The search varies the biaxial strain in the (001) plane until the volume per atom of AlGa2N3 (Cm) matches 11.613 Å³ within 0.020 Å³, using PBE in VASP 6.6.1. Only the settings -0.75, 0, +0.75 and +1.5 % are available for this search.

The first run, at 0 %, gives 11.380 Å³. So far the result is too low, and stretching a crystal usually gives it more volume. The next run therefore uses +1.5 % and yields 11.601 Å³. This lies within the tolerance, so the search stops here.